## Pressure and the band gap of SrLa2SnO6 (P2_1/c)

This search determines the pressure that brings the band gap of SrLa2SnO6 (P2_1/c) to 3.531 eV (tolerance 0.010 eV). Each run is an HSE06@PBE calculation in GPAW. All calculations used structures relaxed beforehand with PBEsol. Runs are available only at 0, 1.5, 3 and 6 GPa.

The first run, at 0 GPa, gives 3.443 eV.

The starting run, at the edge of the range, returned a value below the target. This leaves settings on a single side. The run with 3 GPa follows and yields 3.534 eV.

This meets the target of 3.531 eV within the allowed deviation. No further runs are needed.

Interpolation gives about 2.90 GPa as the setting for exactly 3.531 eV.